# On the choice of strain along [001] under uniaxial stress for a given transverse strain of NiB (Cmcm)

At what strain along [001] under uniaxial stress does NiB (Cmcm) attain a transverse strain of −0.24 %, to within 0.05 %? Calculations with LDA in VASP are used to answer this. Within this study, a crystal can be evaluated at -1.5, -0.75, +0.75 and +1.5 % only.

A first calculation is made at −1.5 % and returns 0.53 %.

So far the value is too high. It is known that a crystal that is stretched in one direction usually shrinks across it. The search therefore moves to +0.75 %, and the result is −0.26 %. With this result inside the tolerance, the search is complete after two runs.